I searched for the pressure at which the minimum direct gap of PbTiO3 (cubic perovskite) is 1.63 eV, give or take 0.01 eV, using PBE in CP2K. Keep in mind that the calculations can only be done at 0, 4, 8 and 16 GPa.

First I tried 0 GPa and got 1.67 eV. After the first result came back too high at an end of the range, the search could only go one way. 8 GPa was next in line and returned 1.63 eV. That was close enough, so the search ended after two runs.